Finding the share of Sn replaced by C that gives Si2Sn (Cm) a wanted lattice parameter b

Using r2SCAN in VASP, the lattice parameter b of Si2Sn (Cm) is calculated at several values of the share of Sn replaced by C until it comes to 4.051 Å, within 0.008 Å. Possible runs are restricted to the settings 0, 8.33, 12.5 and 25 %.

A first calculation at 12.5 % gives 4.027 Å. That is lower than wanted, but from one run the direction is unclear. A run at 8.33 % gives 4.046 Å. Since this lies within the tolerance, the setting is accepted and the search ends.